Task: find the thickness of a hydrogen-capped film with (110) faces at which SiC (zinc blende) has a band gap of 1.54 eV (tolerance 0.04 eV). Method: PBEsol, in SIESTA. The crystal structures were relaxed beforehand with r2SCAN. Runs can be made only at 6.2, 9.2, 12.3 and 15.4 Å.

First result, at 9.2 Å, is 1.93 eV. The value is too high. One run does not give the direction, so a second run follows at 6.2 Å: 2.39 eV. The last step went the wrong way, so 12.3 Å, on the other side, is next. It gives 1.69 eV. Continuing in the same direction, to 15.4 Å: 1.56 eV. The result lies within the tolerance around the target 1.54 eV. The search stops after four runs.

Each run described above appears below, listed in the order it was made.

```
thickness (Å)  band gap (eV)
9.2                     1.93
6.2                     2.39
12.3                    1.69
15.4                    1.56
```